## MoC (WC type): setting the uniaxial stress by strain along [1-100] under uniaxial stress

The aim is to find the strain along [1-100] under uniaxial stress at which the uniaxial stress of MoC (WC type) reaches 3.58 GPa, to within 0.80 GPa. Calculations with MACE-MPA-0 in MACE are used for this. Runs can be performed only at -2, -1, +1 and +2 %.

First run: 7.97 GPa at +2 %. +1 % is chosen next because the value is too high and more stretching needs more tensile stress. It gives 4.02 GPa. The result is close enough to the target, and no further runs are needed.